At which biaxial strain in the (0001) plane does AuPd (R-3m) reach a volume per atom of 15.88 Å³, within 0.02 Å³? We settle this with PBEsol calculations done in VASP. We can run the calculation at -1, -0.5, 0, +0.5 and +1 %, but not at settings between these values.

The first run, at 0 %, gives 15.74 Å³. Our current value was too low. Physics helps here: stretching a crystal usually gives it more volume. That fixes the side of the next setting, +1 %, and the run there gave 15.89 Å³. That result falls inside the tolerance, and the search ends after two runs.